Searching crystals of space group P6_3mc for a target Young's modulus

Which of these 12 crystals of space group P6_3mc has a Young's modulus of 152.43 GPa, within 4.00 GPa? I calculated the Young's modulus with PBEsol in GPAW 26.7.0, one candidate at a time.

The mean nearest-neighbour distance of each candidate is already known from earlier calculations, and I list it in the table below.

<table>
<tr><th>candidate</th><th>mean nearest-neighbour distance (Å)</th></tr>
<tr><td>HfSiC2</td><td>1.9493</td></tr>
<tr><td>CaAlBiO</td><td>2.1719</td></tr>
<tr><td>CaAlAsO</td><td>2.0826</td></tr>
<tr><td>CaAlSbO</td><td>2.1467</td></tr>
<tr><td>VGaC2</td><td>1.9078</td></tr>
<tr><td>CsSnAs</td><td>2.9913</td></tr>
<tr><td>KSnAs</td><td>2.8982</td></tr>
<tr><td>MoSiC2</td><td>1.9256</td></tr>
<tr><td>LiTlGe</td><td>2.7744</td></tr>
<tr><td>SiSn</td><td>2.5902</td></tr>
<tr><td>ZnBeS2</td><td>2.1604</td></tr>
<tr><td>ZnSe</td><td>2.4370</td></tr>
</table>

I chose the next candidate using a trend from earlier results for crystals of space group P6_3mc: where the mean nearest-neighbour distance is larger, the Young's modulus is mostly lower.

1. The search starts at MoSiC2, whose Young's modulus is 265.17 GPa.
2. Too high. I moved to SiSn, whose mean nearest-neighbour distance is larger at 2.5902 Å, and got 95.70 GPa.
3. By a straight line through the two latest results, the target lies near a mean nearest-neighbour distance of 2.3677 Å. So next is ZnSe, at 2.4370 Å: 75.32 GPa.
4. ZnSe did not follow the rule of thumb and moved away from the target, so mean nearest-neighbour distance alone does not decide it. The search goes on. Since the result is below the target, I picked HfSiC2, with a smaller mean nearest-neighbour distance of 1.9493 Å. Its result is 150.32 GPa.

That matches the target of 152.43 GPa within the tolerance, so this crystal is the one, found after four runs.